Aim: find the biaxial strain in the (010) plane at which the density of CrB4 (Immm) reaches 4.270 g/cm³, within 0.010 g/cm³. Calculations with PBEsol in GPAW answer this. The available settings are 0, +1, +2 and +3 %. No other setting can be run.

Start at 0 %. The run gives 4.338 g/cm³. The value is too high. We know that stretching a crystal usually lowers its density. So we move to +1 %. The result is 4.266 g/cm³. This is close enough. The search stops.